## Screening crystals of space group Pm-3m for a given Debye temperature

Among 10 crystals of space group Pm-3m, we look for one with a Debye temperature of 403.96 K, within 10.00 K. Each candidate is calculated in turn with PBEsol in VASP. For each candidate, the mean nearest-neighbour distance is already known from previous calculations:

<table>
<tr><th>candidate</th><th>mean nearest-neighbour distance (Å)</th></tr>
<tr><td>Cs3LiBr4</td><td>3.495</td></tr>
<tr><td>Rb3NaBr4</td><td>3.345</td></tr>
<tr><td>Lu3InC</td><td>2.555</td></tr>
<tr><td>MgNi3C</td><td>2.043</td></tr>
<tr><td>Sc4SeN3</td><td>2.375</td></tr>
<tr><td>CdPb3F8</td><td>2.425</td></tr>
<tr><td>Ba4SeO3</td><td>2.932</td></tr>
<tr><td>Sr3MgSe4</td><td>3.033</td></tr>
<tr><td>La3AlN</td><td>2.721</td></tr>
<tr><td>CaCd3O4</td><td>2.360</td></tr>
</table>

Previous work on crystals of space group Pm-3m shows that their mean nearest-neighbour distances and Debye temperatures mostly move in opposite directions, which guides the selection. Starting with Ba4SeO3, we obtain a Debye temperature of 271.56 K. Too low. The next candidate should have a smaller mean nearest-neighbour distance, so we take Lu3InC (2.555 Å). Its result is 328.76 K. A straight line through the last two results puts the target at a mean nearest-neighbour distance of about 2.059 Å. Of the remaining candidates, MgNi3C comes nearest, with 2.043 Å, and it gives 474.74 K. The last two results, joined by a straight line, reach the target at a mean nearest-neighbour distance of about 2.291 Å. Next comes CaCd3O4, the closest left at 2.360 Å, which gives 408.86 K. The search stops here, since this crystal meets the requirement. It took four runs.